## The maximum atomic spin moment of crystals that contain cadmium: a targeted screening

Among 9 crystals that contain cadmium, we seek one whose maximum atomic spin moment equals 4.28 μB within 0.09 μB, evaluating the candidates one after another with PBE+U in VASP 6.6.1.

Earlier calculations provide the volume per atom for every candidate, as summarised below.

| candidate | structure | volume per atom (Å³) |
|---|---|---|
| Eu3Nb2CdO9 | P-3m1 | 14.7 |
| MnCdSe2 | Cm | 28.4 |
| GaCd4FeO7 | P6_3/mmc | 14.4 |
| LiCdNi2F7 | Imma | 12.2 |
| Cr4CdO9 | P4/n | 12.5 |
| Na2CdFeF7 | Imma | 14.8 |
| MnCd2O3 | Immm | 12.9 |
| Mn3Cd2O8 | C2/m | 11.9 |
| Cr2Cd4O7 | P6_3/mmc | 14.4 |

Previous results for crystals that contain cadmium suggest that their maximum atomic spin moment mostly rises with the volume per atom, being larger where the volume per atom is larger. This relation guided which candidates were tried. For the first candidate, Mn3Cd2O8, the calculation gives 3.20 μB. The result is below the target, so Na2CdFeF7, with a larger volume per atom of 14.8 Å³, is calculated next and gives 4.43 μB. This is too high, so a crystal with a smaller volume per atom comes next: GaCd4FeO7, whose volume per atom is 14.4 Å³. It gives 4.30 μB. The search thus ends with this crystal as the one that was sought.